Which of 10 crystals that contain gallium has a band gap of 0.804 eV, within 0.070 eV? Candidates were calculated one at a time with PBE in FLEUR. Relaxation of the structures had been done with PBEsol, ahead of the calculations listed here. Each candidate's mean atomic mass, known beforehand, is given in the table below.

```
candidate          mean atomic mass (u)
LiGaAg2 (Heusler)                  73.1
Ga2O3 (R-3c)                       37.5
Ga2InAsP2 (P3m1)                   65.2
ScAlGaN3 (I4mm)                    30.6
LuGa2BiO6 (P-3m1)                  61.9
GaInTe2 (R-3m)                    109.9
AlGaNi6 (P4/mmm)                   56.1
ScGaAs2 (R-3m)                     66.1
Y6ScGaN8 (P2/m)                    47.5
Hf2Ga3Au3 (Amm2)                  144.6
```

The candidates were ordered using earlier results for crystals that contain gallium: in those, a higher mean atomic mass mostly meant a smaller band gap. The first candidate was GaInTe2, with a band gap of 0.000 eV. Too low, so the search moved to a lower mean atomic mass, choosing LiGaAg2 at 73.1 u. It gave 0.000 eV. Since the value fell short of the target, Y6ScGaN8, with its lower mean atomic mass of 47.5 u, was taken next, giving 0.320 eV. This was too low, so a crystal with a lower mean atomic mass came next: ScAlGaN3, whose mean atomic mass was 30.6 u. It gave 0.814 eV. This crystal met the target within the tolerance, so the search ended here.